Which of the crystals that contain magnesium has the wanted Debye temperature

Among 11 crystals that contain magnesium, we look for a Debye temperature of 327 K, within 9 K. Calculations with r2SCAN in VASP test the candidates one after another. We start from earlier calculations. They give the following volume per atom for the candidates.

| candidate | structure | volume per atom (Å³) |
|---|---|---|
| Mg2InAgSe4 | I-42m | 27.088 |
| Mg3CdTe4 | P-43m | 34.097 |
| MgS | zinc blende | 22.578 |
| MgTa2O6 | C2/m | 12.373 |
| Sr3MgO4 | Pm-3m | 15.750 |
| LaMg3 | Fm-3m | 26.241 |
| Mg3Ni | Cu3Au type | 17.310 |
| Mg3Bi2 | P-3m1 | 27.757 |
| LaMg2Ag | Heusler | 23.649 |
| MgS | wurtzite | 22.577 |
| BaMgSi | P4/nmm | 28.242 |

We can use a trend here. Earlier results for crystals that contain magnesium show that the Debye temperature is mostly lower where the volume per atom is larger. This points to the next candidate.

Candidate one is Mg3CdTe4. Its calculated Debye temperature is 186 K. The value is below the target. Next is LaMg3, with a smaller volume per atom of 26.241 Å³. It gives 324 K. This is within the tolerance. It is the crystal we were looking for.